### Search over strain along [0001] under uniaxial stress for a target volume per atom of Cu2TeSe (P-6m2)

Calculations with PBEsol in VASP are used to find the strain along [0001] under uniaxial stress at which the volume per atom of Cu2TeSe (P-6m2) comes to 18.05 Å³, within 0.01 Å³. For this question, results can be obtained at -1.6, -0.8, 0, +0.8 and +1.6 % only.

A first run was made at 0 %, giving 18.08 Å³.

With the value so far being too high, the search is moved towards -1.6 %, because stretching a crystal usually gives it more volume. This run gives 18.00 Å³.

A linear estimate from the last two runs places the target near -0.60 %. The closest available setting is -0.8 %, where 18.04 Å³ was obtained.

As the target is reached within the tolerance, the search is stopped. Three runs were made in all.